Among 14 crystals of space group R3m that contain nitrogen, we look for one with an elastic constant C33 of 243.46 GPa, within 20.00 GPa. We calculate candidates one by one with PET-OMat-S in UPET.

We already know the volume per atom of each candidate from previous calculations. The values are as follows.

| candidate | volume per atom (Å³) |
|---|---|
| Al4Ga3As2N5 | 14.1 |
| Al4Sb2PN | 22.1 |
| GaB3SbN3 | 15.5 |
| Al2GaIn2N5 | 13.0 |
| Al4As2PN | 19.4 |
| Zr2Nb3C2N3 | 11.7 |
| ZrHf4CN4 | 11.9 |
| TiMoN | 12.4 |
| AlCuBrN | 17.2 |
| HfTi4CN4 | 10.2 |
| TiWCN | 10.2 |
| ScGaIn3N5 | 15.0 |
| Cu4SeC4S3N4 | 18.1 |
| In4As2PN | 25.2 |

Earlier results for crystals of space group R3m that contain nitrogen show that those with a larger volume per atom mostly have a lower elastic constant C33. We use this to guide the choice.

First we calculate Al4Sb2PN, which gives an elastic constant C33 of 144.48 GPa.

We need a higher value, so we choose Al4As2PN, with a smaller volume per atom of 19.4 Å³. Its result is 184.12 GPa.

A straight line through the last two results puts the target at a volume per atom of about 15.4 Å³. Of the candidates left, GaB3SbN3 comes nearest (15.5 Å³), and it gives 49.14 GPa.

GaB3SbN3 goes the wrong way. The rule of thumb fails here, and other factors besides the volume per atom matter. We need a higher value, so we choose HfTi4CN4, with a smaller volume per atom of 10.2 Å³. Its result is 447.23 GPa.

The last two results, on a straight line, place the target at a volume per atom near 12.9 Å³. Al2GaIn2N5 lies closest with 13.0 Å³ and gives 340.26 GPa.

Linear estimate: a volume per atom of about 15.5 Å³. Among the remaining crystals, ScGaIn3N5 (15.0 Å³) comes nearest, and its result is 247.34 GPa.

This crystal meets the requirement, and we end the search.